# Finding the biaxial strain in the (111) plane at which TiRu (CsCl type) reaches a target Fermi velocity

For TiRu (CsCl type), the biaxial strain in the (111) plane is sought at which the Fermi velocity equals 6.022 ×10⁵ m/s to within 0.020 ×10⁵ m/s. The runs use PBE in Elk. Calculations can be done at 0, +1.2, +2.4 and +3.6 % and at no other setting.

Starting at 0 %, the result is 6.333 ×10⁵ m/s. A value that is too high at the outermost setting leaves a single direction open. The search therefore continues with +2.4 % and obtains 6.125 ×10⁵ m/s.

A linear estimate from the last two runs puts the target at about +3.6 %. The nearest available setting, +3.6 %, gives 6.017 ×10⁵ m/s. With this value the target of 6.022 ×10⁵ m/s is met, and no further run is needed.